For ZnS (wurtzite), the share of Zn replaced by Hg is varied until the mean nearest-neighbour distance is 2.39 Å within 0.01 Å. All runs use r2SCAN in VASP. Calculations can be run at 0, 25, 50, 75 and 100 % only.

The search starts at 0 %, with a result of 2.33 Å. Because the first run, at the end of the range, already came out too low, the search moves to the remaining side and continues with 25 %: 2.36 Å. The last two runs, joined by a straight line, put the target at about 50 %. The run at 50 %, nearest available, gives 2.39 Å. This meets the target within the tolerance. The search ends after three runs.